# Shear modulus of YN (rock salt) as a function of share of Y replaced by Lu

The runs below seek the share of Y replaced by Lu at which YN (rock salt) has a shear modulus of 126.1 GPa, within 1.0 GPa. All of them were carried out with PBE in VASP 6.6.1. The settings available for runs are 0, 25, 50 and 100 %, and each run uses exactly one of them.

A first calculation at 100 % returns 145.5 GPa. The search began at one end of the settings, where the result turned out too high. Only one direction was left open after that, and the following run, at 50 %, gave 131.8 GPa. According to a linear estimate based on the last two runs, the target is reached at about 29 %. The nearest available setting is 25 %, where the result is 126.1 GPa. As this lies within the tolerance of the target, the search ended at this point.